**Finding the thickness of a hydrogen-capped film with (100) faces that gives Si3Sn (P2/m) the ionisation energy we want**

To find the thickness of a hydrogen-capped film with (100) faces at which the ionisation energy of Si3Sn (P2/m) comes to 4.47 eV (within 0.02 eV), I did a series of r2SCAN calculations with VASP. For the setting itself, the options are limited to 5.7, 11.4, 17.1 and 22.8 Å.

I started at 5.7 Å, which gave 4.99 eV.

After the first result came back too high at an end of the range, the search could only go one way. 11.4 Å was next in line and returned 4.58 eV.

Moving further in the same direction, to 17.1 Å, gave 4.46 eV.

This lands close enough to the target of 4.47 eV, and the search ended after three runs.